This search covers 12 crystals that contain oxygen. The aim is a band gap of 2.821 eV, within 0.090 eV, calculated with rSCAN in GPAW 26.7.0, one crystal after another. For each candidate, the formation energy is already known from earlier calculations. The table collects these values.

| candidate | formation energy (eV/atom) |
|---|---|
| SrZrAl2O6 (I-42m) | −3.30 |
| ZnO (rock salt) | −1.52 |
| HfO2 (fluorite) | −3.75 |
| LuGaO3 (cubic perovskite) | −2.57 |
| LuGaO3 (P6_3/mmc) | −2.97 |
| AlGaCu2O4 (P-3m1) | −1.88 |
| AgNO3 (R3m) | −0.28 |
| SrTiO3 (cubic perovskite) | −3.44 |
| TiO2 (P6_222) | −3.18 |
| Ba4Zr2HfTiO12 (I4mm) | −3.55 |
| MgZnO2 (P3m1) | −2.26 |
| Li7AgO4 (P-43m) | −1.61 |

The choice follows a trend from earlier results: in crystals that contain oxygen, the formation energy and band gap mostly move in opposite directions, so a higher formation energy points to a smaller band gap. We start with AlGaCu2O4 and get 1.619 eV. That is too low, so we move to a crystal with a lower formation energy: SrZrAl2O6, at −3.30 eV/atom. It gives 3.282 eV. A straight line through the last two results puts the target at a formation energy of about −2.91 eV/atom. Of the candidates left, LuGaO3 (P6_3/mmc) comes nearest (−2.97 eV/atom) and gives 2.817 eV. The result meets the target of 2.821 eV, so this crystal is the answer.